This search covers 11 crystals that contain aluminium. The goal is a band gap of 6.307 eV, within 0.060 eV. Candidates are calculated one at a time with LDA in GPAW 26.7.0. Earlier calculations give the mean nearest-neighbour distance of every candidate. These values are listed below.

| candidate | mean nearest-neighbour distance (Å) |
|---|---|
| Al3NiIrRu (P4mm) | 2.511 |
| TiAl2Ru (F-43m) | 2.619 |
| SrAlGeH (P3m1) | 2.107 |
| Ta2NbAl9 (C2/m) | 2.682 |
| ZnAlRh2 (P4/mmm) | 2.554 |
| Al2O3 (R-3c) | 1.851 |
| Al3GaTe2Se2 (P3m1) | 2.508 |
| Al7Cu (Fm-3m) | 2.770 |
| AlInCdSe4 (I-4) | 2.449 |
| Ti3AlC (Pm-3m) | 2.224 |
| AlGa3P4 (P-43m) | 2.351 |

Earlier data on crystals that contain aluminium help here. In these, the band gap is mostly smaller where the mean nearest-neighbour distance is larger. This tells us which candidate to try.

The first calculation is for SrAlGeH. It gives 0.461 eV.

The result is below the target. The next candidate should have a smaller mean nearest-neighbour distance. We take Al2O3, whose mean nearest-neighbour distance is 1.851 Å. It gives 6.306 eV.

This crystal meets the tolerance. The search ends after two runs.